I looked for the thickness of a film with (010) faces at which MgIn2 (C2/m) has a density of states near the Fermi level of 0.568 states/eV per atom, allowing 0.010 states/eV per atom either way, using PBEsol in GPAW. Only the settings 4.3, 6.5, 8.7 and 10.8 Å can be run, and no values in between.

At 10.8 Å, the first calculation gave 0.427 states/eV per atom. 6.5 Å was tried next, because the first run, made at the end of the range of settings, gave a value that was too low and left candidates on one side only. It gave 0.565 states/eV per atom. As this is within the tolerance, no further runs were needed. The search took two runs in total.